At which pressure does the lattice parameter a of LuVO4 (I4_1/amd) reach 6.935 Å, within 0.009 Å? We answer this with calculations using PBEsol in GPAW 26.7.0. Runs can be done at 0, 3, 6 and 9 GPa, and at no other setting.

The first setting tried is 0 GPa, which gives 7.013 Å. At this point the result is too high. It is known that pressure usually shortens the lattice parameters. Applying this, the next setting is 6 GPa, and the run gives 6.916 Å. We know the target lies between the results for 0 GPa and 6 GPa, so we run at 3 GPa in between. It gives 6.962 Å. The search ends without a match. The target of 6.935 Å lies between the results for the neighbouring settings 3 GPa and 6 GPa, but neither result is within the tolerance. The closer of the two is 6 GPa, with 6.916 Å. A straight line between the two results reaches the target at about 4.8 GPa.